Exercise: matching a density within a set of crystals that contain tin

Using VASP and rev-vdW-DF2, the density of 12 crystals that contain tin is calculated candidate by candidate until one reaches 7.46 g/cm³ within 0.09 g/cm³. Already available for each candidate is its mean atomic mass, as listed here.

```
candidate    structure  mean atomic mass (u)
SnPb2I6           P3m1                143.83
Sn2TeSe           C2/m                111.00
VSnTe3Se          P3m1                105.24
MoSnTe4           P2/m                120.84
Ge3SnCl8         P-6m2                 51.68
Ge3Sn4Pb4C5       P3m1                 98.85
Ge3SnTeSeS2         Pm                 75.91
CdSn5O6           P4mm                 66.83
Ti2Ge2SnC         P3m1                 61.95
Ge2SnPbTe5        P3m1                123.24
SnPb4TeSe4         R3m                139.10
SnPb2Te2Se        P3m1                144.55
```

Earlier results for crystals that contain tin show that those with a higher mean atomic mass mostly have a higher density. This guides the choice of the next candidate.

1. For CdSn5O6, the first candidate, the result is 6.14 g/cm³.
2. Too low, then. Next is Ge3Sn4Pb4C5, whose mean atomic mass of 98.85 u is higher, and it yields 7.51 g/cm³.

Since this crystal meets the target, the search is complete after two runs.